**Tuning the in-plane stress of BaTiO3 (R3m) by biaxial strain in the (11-20) plane**

For BaTiO3 (R3m), we look for the biaxial strain in the (11-20) plane that gives an in-plane stress of −4.615 GPa within 0.400 GPa. The in-plane stress is calculated with r2SCAN, using the unnamed code. Runs can be done at -1.6, -0.8, +0.8 and +1.6 %, and at no other setting.

Starting at +1.6 %, the calculation gives 3.769 GPa.

The next run uses −0.8 % and gives −2.237 GPa. This choice follows from two facts: the value so far is too high, and more stretching needs more tensile stress.

A straight line through the last two runs reaches the target at about −1.75 %. The nearest available setting is −1.6 %, and it gives −4.629 GPa.

This lies within the tolerance around the target, and the search is complete after three runs.

All runs from this section are collected in the following table, in the order they were carried out.

```
strain (%)  in-plane stress (GPa)
1.6                         3.769
−0.8                       −2.237
−1.6                       −4.629
```